For Al3As2P (I-4m2), the strain along [100] under uniaxial stress is sought at which the band gap equals 2.097 eV within a tolerance of 0.009 eV. The band gap is calculated with G0W0@PBE using VASP. All calculations used structures that had previously been relaxed with PBE. Calculations are available only at -2.25, -1.5, -0.75 and 0 %.

A first calculation at −2.25 % yields 1.958 eV.

A value that is too low at the very edge of the range leaves only one direction open. Accordingly, −0.75 % is tried next, with a result of 2.093 eV. The result meets the target of 2.097 eV within the tolerance, so the search stops after two runs.